Finding the strain along [010] under uniaxial stress that gives B8PN7 (Pm) a chosen volume per atom

Calculations with PBEsol, run in VASP 6.6.1, can tell us at which strain along [010] under uniaxial stress the volume per atom of B8PN7 (Pm) comes to 6.54 Å³, within a tolerance of 0.01 Å³. It helps to keep in mind that the calculations cover just -1.6, -0.8, 0, +0.8 and +1.6 %, and nothing beyond these settings.

A first calculation at +0.8 % yields 6.58 Å³. It is known that stretching a crystal usually gives it more volume. Because the result obtained so far is too high, the next run uses 0 %, and it yields 6.54 Å³. The value now falls within the accepted range around the target, so the search is complete after two runs.